### Finding a crystal with the wanted maximum atomic spin moment among crystals that contain tin

To find which of 9 crystals that contain tin had a maximum atomic spin moment of 3.0 μB (tolerance 0.1 μB), I calculated the maximum atomic spin moment candidate by candidate using VASP with PBEsol. Values of volume per atom for all candidates were available from earlier calculations, as follows:

| candidate | structure | volume per atom (Å³) |
|---|---|---|
| MnAl2ReSn2 | P-4m2 | 17.89 |
| MnSnSbN | P3m1 | 20.12 |
| Ti3VCo8Sn4 | Pm-3m | 13.42 |
| NdAgSn | P6_3mc | 24.55 |
| Fe3Sn | Fm-3m | 12.93 |
| Mn2FeSn | Ama2 | 13.14 |
| GaCoSn | I4mm | 16.80 |
| BaMnSn2 | I4/mmm | 29.31 |
| Co4GeSn | Pmc2_1 | 12.19 |

For crystals that contain tin, a larger volume per atom had mostly gone with a larger maximum atomic spin moment in earlier results. I chose candidates with that in mind.

My first pick was MnAl2ReSn2, with a result of 2.6 μB. That was too low, so I took a crystal with a larger volume per atom next: MnSnSbN, with a volume per atom of 20.12 Å³. It gave 3.0 μB. That matched the target of 3.0 μB within the tolerance, which made this crystal the answer.